### Screening crystals that contain fluorine for a specified density

Among 8 crystals that contain fluorine, we seek a density of 5.42 g/cm³, allowing a deviation of 0.10 g/cm³. Calculations with revPBE+D3(BJ) in VASP proceed one candidate at a time. Each candidate comes with a known mean atomic mass, listed here.

```
candidate  structure  mean atomic mass (u)
AgHF2           R-3m                 36.72
LiHF2           R-3m                 11.49
SrMg2F6        P-3m1                 27.80
NaF        rock salt                 20.99
SrCa2F6        P-3m1                 31.31
SrCd2F6        P-3m1                 47.38
Zn3CdF8        Pm-3m                 38.38
Sr3CdF8        Pm-3m                 43.94
```

Earlier calculations on crystals that contain fluorine reveal a trend: the crystals with a higher mean atomic mass mostly show a higher density as well. The search follows this trend.

1. The first candidate is LiHF2, and its density comes out as 2.20 g/cm³.
2. This result is too low, so we turn to a crystal with a higher mean atomic mass: Sr3CdF8, whose mean atomic mass is 43.94 u. It gives 4.55 g/cm³.
3. Since the result falls short of the target, the next candidate has a higher mean atomic mass. We take SrCd2F6 (47.38 u) and find 5.34 g/cm³.

This crystal matches the target 5.42 g/cm³ and ends the search after three runs.